The target is a mean nearest-neighbour distance of 2.6045 Å for ZrTi2NbSi4 (Pmm2), with a tolerance of 0.0020 Å. The pressure is varied, and each setting is calculated with PBEsol in VASP. Only the values 0, 2.5, 5 and 10 GPa can be sampled in the calculations.

We start at 0 GPa. The result is 2.6133 Å.

The value is too high at this point. We moved to 5 GPa, since pressure usually brings the atoms closer together. The new value is 2.5962 Å.

A linear estimate from the last two runs puts the target near 2.6 GPa. The closest setting is 2.5 GPa. It gives 2.6043 Å.

This is within the tolerance of the target. The search ends here.